This section records a search among 10 crystals of three elements for one with a band gap of 5.31 eV, within 0.10 eV. Each candidate was calculated in turn with G0W0@PBE in VASP 6.6.1. For the structures I relied on a prior relaxation with PBEsol. The known mean atomic mass of the candidates is as follows.

```json
[
  {"candidate": "Si3SnO8", "structure": "P2/m", "mean atomic mass (u)": 28},
  {"candidate": "CaZn3O4", "structure": "Pm-3m", "mean atomic mass (u)": 38},
  {"candidate": "LiYO2", "structure": "P6_3/mmc", "mean atomic mass (u)": 32},
  {"candidate": "HfNiGe", "structure": "half-Heusler", "mean atomic mass (u)": 103},
  {"candidate": "Al3AsP2", "structure": "Cm", "mean atomic mass (u)": 36},
  {"candidate": "ZrTiO4", "structure": "Cmmm", "mean atomic mass (u)": 34},
  {"candidate": "Rb2SnBr6", "structure": "Fm-3m", "mean atomic mass (u)": 85},
  {"candidate": "NaPN2", "structure": "I-42d", "mean atomic mass (u)": 20},
  {"candidate": "GeSnO3", "structure": "Amm2", "mean atomic mass (u)": 48},
  {"candidate": "Zn2BrCl3", "structure": "P-6m2", "mean atomic mass (u)": 53}
]
```

For crystals of three elements, earlier results indicate that a higher mean atomic mass mostly goes with a smaller value of band gap, and I chose the candidates with this in mind. The first candidate is LiYO2, and its band gap comes out as 4.99 eV. Since the result is too low, the next candidate has a lower mean atomic mass. I chose Si3SnO8 (28 u), which gives 5.36 eV. This crystal meets the target of 5.31 eV, and I ended the search here.